### Search among films with (11-20) faces for a given ionisation energy

Which of 13 films with (11-20) faces has an ionisation energy of 4.86 eV within 0.07 eV? Ionisation energy is calculated one candidate at a time with PBEsol in SIESTA 5.4.2. Before these calculations, all structures were relaxed with r2SCAN. Known band gaps of the candidates, taken from earlier calculations, are listed below.

```
candidate         crystal structure    film  band gap (eV)
B2PN(11-20)                     R3m   7.2 Å           0.17
LuZnCuAs2(11-20)               P3m1   6.0 Å           0.31
Al4Sb3As(11-20)                 R3m  10.7 Å           0.57
NaS(11-20)                 P6_3/mmc   8.9 Å           1.38
Ga3AlAs4(11-20)                P3m1   8.0 Å           1.52
Si3C(11-20)                    P3m1   6.7 Å           0.18
MgScGaO4(11-20)                 R3m   4.9 Å           3.11
BaRu2O6(11-20)                P-31m   5.3 Å           0.39
SrAlSnH(11-20)                 P3m1   4.5 Å           0.44
ZnSe(11-20)                wurtzite   6.1 Å           2.62
AlInSbP(11-20)                  R3m   8.5 Å           1.11
Al2In2P3N(11-20)               P3m1   7.7 Å           1.20
GaInP2(11-20)                   R3m   6.0 Å           0.55
```

For films with (11-20) faces, earlier results link a larger band gap mostly to a higher ionisation energy. The choice of candidates follows this.

Starting with ZnSe(11-20): ionisation energy 6.07 eV. The value is above the target, so the next candidate has a smaller band gap. This is AlInSbP(11-20) (1.11 eV), which gives 5.00 eV. The result is too high, which points to a smaller band gap. The next candidate is therefore Al4Sb3As(11-20), with a band gap of 0.57 eV, and it gives 4.82 eV. This crystal is the one looked for, and the search ends here.